### Search over pressure for a target density of TaNbV2Si4 (Pmmm)

For TaNbV2Si4 (Pmmm), I searched for the pressure that brings the density to 7.74 g/cm³ ± 0.03 g/cm³. All runs used PBEsol in GPAW 26.7.0. I can only run calculations at the following settings: 0, 4, 8 and 16 GPa.

I began with a run at 8 GPa, which gave 7.47 g/cm³. The value so far is too low. Since pressure raises the density, I moved to 16 GPa, which gave 7.74 g/cm³. The result lies within the tolerance of the target, so no further runs are needed.